## Controlling the density of states near the Fermi level of Ti2PBr (P-6m2) through the biaxial strain in the (0001) plane

Calculations with LDA in FLEUR were used to establish the biaxial strain in the (0001) plane at which Ti2PBr (P-6m2) attained a density of states near the Fermi level of 0.562 states/eV per atom, with a tolerance of 0.010 states/eV per atom. Prior to these calculations, the structures were relaxed with PBE. The grid of settings comprised -1, 0, +1 and +2 % only.

The initial setting was 0 %, giving 0.632 states/eV per atom.
A second run was needed to determine the direction, because the value was too high. At +2 % it gave 0.824 states/eV per atom.
A straight line through the last two runs reached the target at about -0.7 %. The nearest available setting was -1 %, which gave 0.564 states/eV per atom.
With this result inside the tolerance, the search ended.